We search 11 films with (001) faces for an electron affinity of 2.129 eV, with a tolerance of 0.090 eV, calculating one candidate at a time with optB88-vdW in SIESTA 5.4.2. The table below lists the band gap of every candidate, taken from earlier calculations.

```
candidate,crystal structure,film,band gap (eV)
RbHgSe(001),–,"7 Å, Rb at the surface",1.17
SrCaPdO3(001),–,"13 Å, Ca at the surface",0.51
SrCa2S3(001),–,"9 Å, Ca at the surface",2.60
ZrO2(001),I4_1/amd,10.7 Å,3.01
SrS(001),–,"9 Å, Sr at the surface",2.55
SrPb2S3(001),–,"9 Å, Pb at the surface",0.95
KH(001),rock salt,22.4 Å,3.51
TlHgSe(001),–,"7 Å, Tl at the surface",0.66
Sr2PdO3(001),–,"13 Å, Sr at the surface",0.25
Rb3B3H8Cl4(001),–,"10 Å, Cl at the surface",1.22
CsHgSe(001),–,"7 Å, Cs at the surface",1.26
```

Earlier results for films with (001) faces show that those with a larger band gap mostly have a smaller electron affinity, and we use this to guide the choice.

The first candidate is SrPb2S3(001), whose electron affinity comes out at 3.444 eV.

The result is above the target, so we move to a crystal with a larger band gap. We choose ZrO2(001) (3.01 eV), which gives 2.909 eV.

Too high. A larger band gap should help, so KH(001) is next, with a band gap of 3.51 eV. It gives 0.308 eV.

After three runs, the search stops without a match. Judging by the results so far and the rule that guided the search, the crystal we want should have a band gap between 3.01 eV and 3.51 eV, but none of the untried candidates falls in that range. The closest result was that of ZrO2(001), at 2.909 eV.